### Selection among crystals that contain iridium by Grüneisen parameter

The aim is to identify, among 15 crystals that contain iridium, a crystal whose Grüneisen parameter is 1.719 within 0.030. Candidates are calculated sequentially with PBEsol, using VASP. Values of formation energy for the candidates, as obtained in earlier calculations, are collected below.

```
candidate    structure  formation energy (eV/atom)
NbCo2Ir         P4/mmm                       -0.36
LiIn2Ir        Heusler                       -0.34
BaIr2P2         I4/mmm                       -0.90
TaCo2Ir         P4/mmm                       -0.42
Ni3IrSi8         Pm-3m                       -0.50
YIr          CsCl type                       -0.78
VIr3        Cu3Au type                       -0.50
Al4Rh3Ir         Im-3m                       -1.06
CuIr3       Cu3Au type                        0.23
CaIr2      cubic Laves                       -0.41
GaIr         CsCl type                       -0.41
Y4CuIr3          Im-3m                       -0.66
Pd3Ir       Cu3Au type                        0.13
NbIr3       Cu3Au type                       -0.63
LiAl2Ir        Heusler                       -0.72
```

The selection relies on a trend seen in earlier results for crystals that contain iridium: a higher formation energy mostly accompanies a larger Grüneisen parameter.

1. The first candidate is BaIr2P2, with a calculated Grüneisen parameter of 1.397.
2. The result is too low. The next candidate therefore has a higher formation energy: NbIr3, at -0.63 eV/atom, which gives 2.289.
3. A linear estimate from the last two results puts the target near a formation energy of -0.80 eV/atom. The nearest remaining candidate is YIr (-0.78 eV/atom), which yields 1.697.

With this result the target of 1.719 is met within the tolerance, and the search among the crystals ends here.